Matching a chosen ionisation energy within a set of films with (110) faces

We calculate the ionisation energy of 11 films with (110) faces with SCAN in VASP, one candidate at a time, until one comes within 0.100 eV of 5.060 eV. The structures used here were relaxed beforehand with r2SCAN. Each candidate's band gap is known from previous calculations and is listed below.

```
candidate      crystal structure    film  band gap (eV)
GaAs(110)            zinc blende  22.0 Å            1.0
SrCl2(110)              fluorite  22.0 Å            5.3
HgSe(110)            zinc blende   8.7 Å            0.7
TiO2(110)                 rutile  13.0 Å            2.4
BaSe(110)              rock salt  13.9 Å            2.1
ZnO(110)               rock salt  15.1 Å            0.5
ZnSnAs2(110)               I-42d   6.2 Å            0.2
Cd2Sn3O8(110)               C2/m  10.9 Å            1.4
CdGeAs2(110)               I-42d   8.6 Å            0.7
SiGeO4(110)               C222_1  15.0 Å            4.9
ZrSeS(110)                  Imma  10.7 Å            0.9
```

Among films with (110) faces, a larger band gap has mostly gone with a higher ionisation energy in earlier results, and the search uses this to choose candidates.

1. The first candidate is TiO2(110), and its ionisation energy comes out at 7.752 eV.
2. We need to come down, so we try ZnSnAs2(110), whose band gap of 0.2 eV is smaller. The calculation gives 5.096 eV.

So ZnSnAs2(110) is the crystal we were looking for, with a value of 5.096 eV, found in two runs.